To find the strain along [010] under uniaxial stress at which TiNbSi2Ge2 (F222) had a volume per atom of 15.076 Å³, within 0.020 Å³, a series of PBEsol calculations was run in VASP 6.6.1. Runs were possible at -2, -1, 0, +1 and +2 % and at no intermediate or further settings.

The first value obtained, at +2 %, was 15.120 Å³. At this stage the result was too high. It is known that stretching a crystal usually gives it more volume, so the search moved to +1 %. There the value was 15.000 Å³. For +1 % and +2 %, two neighbouring settings, the results enclosed the target of 15.076 Å³ without either coming within the tolerance. I therefore recorded +2 % as the closest, with 15.120 Å³. Along a straight line between the two results, the target was reached at about +1.6 %.